Which of 10 sheets that contain magnesium has an ionisation energy of 7.54 eV, within 0.10 eV? To find out, the ionisation energy is calculated with PBEsol in VASP, one candidate at a time.

The following table lists the band gap of the candidates, known from earlier calculations.

| candidate | band gap (eV) |
|---|---|
| MgIn2Se4 | 0.74 |
| Mg3Br4Cl2 | 5.14 |
| Mg3BrCl5 | 5.65 |
| MgHgBr4 | 2.08 |
| Mg3Br5Cl | 4.90 |
| Mg3SiPb2Cl18 | 1.70 |
| MgNiCl4 | 1.14 |
| MgAl2S4 | 2.01 |
| MgMnBr4 | 1.60 |
| MgMnH4O4 | 0.15 |

Within sheets that contain magnesium, earlier results link a larger band gap to a higher ionisation energy in most cases. That link steers the choice.

We begin with MgMnH4O4. Its ionisation energy comes out as 1.57 eV. Since the result is too low, the search turns to Mg3BrCl5, whose band gap is larger at 5.65 eV. Its result is 7.87 eV. A straight-line estimate from the last two runs calls for a band gap of around 5.36 eV. Next comes Mg3Br4Cl2, the nearest remaining candidate at 5.14 eV, which gives 7.54 eV. That is close enough to the target to end the search, after three runs, with this crystal.